The question here is which strain along [11-20] under uniaxial stress brings the volume per atom of InPO3 (R3m) to 12.03 Å³, within 0.01 Å³. I ran rev-vdW-DF2 in VASP 6.6.1 to find it. The available runs cover -1.5, -0.75, 0, +0.75 and +1.5 % and nothing in between.

I start at 0 % and get 11.92 Å³. At this point the value was too low, and it is known that stretching a crystal usually gives it more volume. Following that, I tried +0.75 %, which gave 11.97 Å³. From a straight line through the last two runs I expect the target near +1.65 %, so I go to +1.5 %, the closest available. The result is 12.02 Å³. That is close enough, so no further runs were needed.